Band gap among crystals that contain magnesium

Among 10 crystals that contain magnesium, one is sought whose band gap equals 1.8 eV, to within 0.2 eV. Candidates are calculated one after another with HSE06, using the unnamed code. Earlier calculations provide the volume per atom of each candidate, as listed in the following table.

```
candidate           volume per atom (Å³)
Ca3MgC4N8 (R-3m)                  13.602
MgZrO3 (R-3)                      11.564
Ca2MgHg3O6 (C2/m)                 16.021
MgVO3 (Cmcm)                      13.818
Lu3MgO (Pm-3m)                    21.063
MgBeSi2As4 (I-4)                  21.118
Mg2CdSeS2 (Cmc2_1)                24.683
MgCu2GeTe4 (I-42m)                28.663
Mg2HfTiO6 (R3)                    10.814
MgSnAsP (R3m)                     26.424
```

The choice of candidates rests on earlier findings for crystals that contain magnesium, according to which their volumes per atom and band gaps mostly vary in opposite directions.

The search begins with Mg2HfTiO6, for which the calculation gives 5.6 eV. Because this value is above the target, the next calculation concerns MgBeSi2As4, whose volume per atom is larger, at 21.118 Å³. It returns 1.8 eV. Accordingly, this is the crystal sought, and no further candidates need to be examined.